The aim is to find the biaxial strain in the (001) plane that gives Sr2HfTiO6 (P4/mmm) a volume per atom of 12.40 Å³, within 0.04 Å³. This is worked out with a series of calculations using PET-OMAD-S in UPET. Only -2, -1, 0, +1 and +2 % are available as settings for the runs.

To begin with, a run at 0 % gives 12.75 Å³. With the current value too high, we can use a simple physical fact. Stretching a crystal usually gives it more volume. Following this, the search moves to -2 % and obtains 12.38 Å³. That is close enough, and the search ends. If we interpolate between the runs, exactly 12.40 Å³ falls at about -1.89 %.